Finding the biaxial strain in the (100) plane that gives HfTi3Si8 (Amm2) the wanted density

The goal is a density of 5.156 g/cm³, within 0.010 g/cm³, for HfTi3Si8 (Amm2). The setting to adjust is the biaxial strain in the (100) plane, and each run uses PBE in VASP 6.6.1. For this exercise, the available settings are limited to -3, -2, -1 and 0 %.

The first run, at 0 %, gives 5.082 g/cm³. So far the result is too low, and it is known that stretching a crystal usually lowers its density. The search therefore continues with -2 % and obtains 5.233 g/cm³. From a linear estimate based on the last two runs, the target lies near -1.0 %. The closest setting we can use is -1 %, giving 5.157 g/cm³. With this, the result is within the tolerance and we stop after three runs.